I search for the biaxial strain in the (001) plane that gives Lu4CoSn8 (Pmm2) a mean nearest-neighbour distance of 2.8956 Å (tolerance 0.0010 Å), calculating with r2SCAN in VASP. My calculations are restricted to -0.5, 0, +0.5 and +1 %, so the answer has to come from those runs.

Run 1, at 0 %, gives 2.8793 Å. The value so far is too low. Since stretching a crystal usually moves its atoms apart, I moved to +1 %, which gives 2.8950 Å. That is inside the tolerance, and I need no further runs.